Which of the crystals that contain gallium has the maximum zone-centre phonon frequency without LO shift we want?

Among 11 crystals that contain gallium, the aim is one with a maximum zone-centre phonon frequency without LO shift of 207.77 cm⁻¹, give or take 20.00 cm⁻¹. The maximum zone-centre phonon frequency without LO shift is calculated with r2SCAN in the unnamed code for one candidate after another.

Each candidate's volume per atom has been calculated before, and the values are listed below.

| candidate | volume per atom (Å³) |
|---|---|
| GaIn2Sb3 (I-4m2) | 33.04 |
| GaInSb2 (P-4m2) | 31.96 |
| AlGaInN3 (Cm) | 12.27 |
| GaAs (Pa-3) | 21.08 |
| Sc5GaN6 (P-6m2) | 13.01 |
| ZnGa2SiN4 (I-42m) | 10.78 |
| LiMg2GaS4 (I-42m) | 21.45 |
| YGa4N5 (C2/m) | 10.56 |
| Al5GaP6 (Pmm2) | 20.51 |
| Al2GaInP4 (P3m1) | 21.72 |
| GaBP2 (P-4m2) | 15.66 |

Among crystals that contain gallium, a larger volume per atom has mostly gone together with a lower maximum zone-centre phonon frequency without LO shift in earlier results, and that pattern guides the search.

A calculation for GaBP2 opens the search and yields 681.58 cm⁻¹. Since the value is above the target, GaInSb2 follows, its volume per atom of 31.96 Å³ being larger. It returns 199.72 cm⁻¹. This crystal fits, and the search ends here.